### Search among crystals of four elements for a given longitudinal speed of sound

Of 11 crystals of four elements, the one whose longitudinal speed of sound equals 5.149 km/s to within 0.080 km/s is to be identified. Calculations are done singly, with PET-OMat-S using UPET 0.3.1. For each candidate, the mean nearest-neighbour distance is available from earlier work and is summarised here.

| candidate | structure | mean nearest-neighbour distance (Å) |
|---|---|---|
| FeCuBC | Amm2 | 1.86 |
| Co2Cu2AsP | P4mm | 2.28 |
| MgCu2SiS4 | I-42m | 2.24 |
| Al8Ag3Au4Pt | P1 | 2.61 |
| Co3Ni2IrRu2 | Pmmm | 2.54 |
| Co2NiRuSi8 | P4/mmm | 2.35 |
| AlGa2AsP2 | I-4m2 | 2.41 |
| TmFe2SiGe | I4mm | 2.43 |
| Al6GaSb2As5 | R3m | 2.51 |
| TaNb3Mo2C3 | P3m1 | 2.17 |
| YSc3GaN5 | R3m | 2.26 |

The choice is guided by a trend seen in earlier results for crystals of four elements: where the mean nearest-neighbour distance is larger, the longitudinal speed of sound is mostly lower. For YSc3GaN5, the first candidate, the calculation gave 7.687 km/s. As the value is too high, the search moved to a larger mean nearest-neighbour distance, choosing Al8Ag3Au4Pt (2.61 Å). The calculation gave 3.803 km/s. A linear estimate from the last two results placed the target at a mean nearest-neighbour distance of about 2.49 Å. The nearest candidate left was Al6GaSb2As5 (2.51 Å), which gave 5.156 km/s. This identifies the crystal in question, and no further candidates were examined.